**How the strain along [100] under uniaxial stress changes the volume per atom of Si (C2/m)**

Our task concerns Si (C2/m). We look for the strain along [100] under uniaxial stress at which its volume per atom is 21.28 Å³, within 0.03 Å³. The calculations use PET-MAD-S 1.6 and run in UPET. Only the following settings can be chosen for a run: 0, +1.2, +2.4 and +3.6 %.

Let us start with +2.4 %. The result is 21.33 Å³.

The current value is too high. Here the physics helps, since stretching a crystal usually gives it more volume. The next setting is therefore +1.2 %. It gives 21.18 Å³. Between +1.2 % and +2.4 % there are no more settings to try. The target of 21.28 Å³ sits between their two results. Both results fall outside the tolerance. We report +2.4 % as the closest, with 21.33 Å³. A straight line through both results meets the target near +2.0 %.